This section determines the biaxial strain in the (001) plane for which MnGaCu2Se4 (I-4) has a mean nearest-neighbour distance of 2.4385 Å, with a tolerance of 0.0008 Å. The calculations were done with VASP at the PBE level. Settings other than -1.6, -0.8, 0, +0.8 and +1.6 % cannot be run.

The search starts at 0 %, with a result of 2.4349 Å. Given that the present value is too low and that stretching a crystal usually moves its atoms apart, the appropriate next setting is +1.6 %. It gives 2.4418 Å. A linear estimate from the last two points puts the target near +0.83 %. The run at +0.8 %, the closest available setting, gives 2.4384 Å. The deviation from the target is within the tolerance, which ends the search.